Which biaxial strain in the (001) plane gives GeSn (zinc blende) the wanted strain normal to the plane

The strain normal to the plane of GeSn (zinc blende) was to be brought to 1.71 %, within 0.30 %, by choosing the biaxial strain in the (001) plane. Each run used PET-OMAD-S in UPET 0.3.1. Runs were possible only at -3, -1.5, +1.5 and +3 %.

A first calculation at -3 % returned 3.14 %.

The last value came out too high. As a crystal that is stretched in a plane usually gets thinner across it, the appropriate side was clear, and +1.5 % produced -1.56 %.

From a straight line through the last two points, the target lay at about -1.6 %. A run at the nearest available setting, -1.5 %, returned 1.53 %.

The result fell inside the tolerance, so no further runs were made. The search took three runs.